# Finding the right biaxial strain in the (0001) plane for a chosen strain normal to the plane in MgCdGeSnO6 (R3)

The goal is a strain normal to the plane of -2.5 % for MgCdGeSnO6 (R3), give or take 0.3 %. The question is what biaxial strain in the (0001) plane gets there. We use vdW-DF-cx calculations in SIESTA to find out. Runs were possible at a fixed set of settings only. These were -3, -1.5, +1.5 and +3 %.

The search begins at +1.5 %, with a result of -1.3 %.

The current value is too high. Here the physics helps, since a crystal that is stretched in a plane usually gets thinner across it. The next setting is therefore +3 %. It gives -2.5 %. That is within the tolerance, and the search ends.